Finding the pressure that gives Sc3InN4 (Pm-3m) a desired density

We ask at which pressure the density of Sc3InN4 (Pm-3m) reaches 5.67 g/cm³, within 0.02 g/cm³, and answer this with LDA calculations in VASP. Runs are available at 0, 5, 10, 15 and 20 GPa and at no other settings.

At 0 GPa, the starting point, the result is 5.62 g/cm³. The value so far is too low. Since pressure raises the density, the next run moved to 5 GPa, which gave 5.74 g/cm³. We could not find a setting within the tolerance of the target. The neighbouring settings 0 GPa and 5 GPa give results on either side of 5.67 g/cm³, and 0 GPa is the closer one at 5.62 g/cm³. A linear estimate between them reaches the target near 2.1 GPa.